Search over biaxial strain in the (100) plane for a set strain normal to the plane of SiGeN2O (P2_1)

At what biaxial strain in the (100) plane does the strain normal to the plane of SiGeN2O (P2_1) reach 0.84 %, within 0.20 %? To be settled by SevenNet-0 calculations in SevenNet. We are restricted to -3, -1.5, +1.5 and +3 %. Any other setting cannot be run.

Run 1, at +1.5 %, gives −0.90 %. −3 % next, because the value is too low and a crystal that is stretched in a plane usually gets thinner across it. Result: 1.70 %. The last two runs, joined by a straight line, meet the target at roughly −1.5 %. Using −1.5 %, the nearest available, gives 0.83 %. That meets the target of 0.84 % within tolerance. No further runs needed.